I search 10 crystals with the antifluorite structure for a lattice parameter a of 4.3243 Å, within 0.0900 Å. Each candidate gets its own r2SCAN calculation in GPAW 26.7.0.

Each candidate's mean atomic mass, already known beforehand, is in the table below.

| candidate | mean atomic mass (u) |
|---|---|
| Be2C | 10 |
| Al2Ru | 52 |
| Rb2S | 68 |
| Na2Se | 42 |
| Rb2Se | 83 |
| Cd2Pb | 144 |
| K2Se | 52 |
| Cs2Se | 115 |
| Li2Se | 31 |
| In2Cu | 98 |

Among crystals with the antifluorite structure, a higher mean atomic mass mostly goes with a larger lattice parameter a, according to earlier results. That guides which candidate I try.

My first calculation is for Rb2S and gives 7.7566 Å.

That is too high, so I take a crystal with a lower mean atomic mass next: Be2C, whose mean atomic mass is 10 u. It gives 4.3433 Å.

This meets the target 4.3243 Å within the tolerance, and the search ends with this crystal.